Target: a minimum direct gap of 0.893 eV ± 0.004 eV for Na2NiO2 (Immm), by adjusting the strain along [100] under uniaxial stress. Calculations: LDA, SIESTA 5.4.2. The calculations can be run at 0, +1, +2 and +3 % and at no other settings.

A first run at 0 % yields 0.925 eV.

+2 % is tried next and gives 0.891 eV. It was the only direction left, because the first run used an extreme setting and its value was too high. That is close enough to the target of 0.893 eV, and no further runs are needed.